# Finding a match for a specified density among crystals that contain copper

To find a crystal among 16 crystals that contain copper whose density equals 14.76 g/cm³ within 0.40 g/cm³, we calculated the density candidate by candidate using PBE in VASP.

Each candidate's mean atomic mass was known beforehand and is given in the table below.

```
candidate,structure,mean atomic mass (u)
CuSn2,P-6m2,100.32
PrCuAs2,P-3m1,88.58
CuF,P6_3/mmc,41.27
CuTe,CsCl type,95.57
Cu3O2,Pm-3m,44.53
CuAs3,Cu3Au type,72.08
CuOsGe,P-6m2,108.80
Li3CuAu2,P3m1,79.72
CsCu4,Pm-3m,77.42
NiCu2O3,P6/mmm,38.96
Ti2CuB2,R-3m,36.18
CuGe,P4/mmm,68.09
InCuO,Cm,64.79
CuH8,C2/m,7.96
Na3CuBi,Pm-3m,68.30
Ta3Cu,I4/mmm,151.60
```

Earlier results for crystals that contain copper link a higher mean atomic mass to a higher density in most cases, and this tendency served as a guide in choosing among them.

The search started with CuSn2, whose density comes out as 7.39 g/cm³.

The value falls short of the target, and we therefore selected Ta3Cu, whose mean atomic mass of 151.60 u is higher. Its calculation gives 14.82 g/cm³.

This crystal is therefore the one sought, and the search ended after two runs.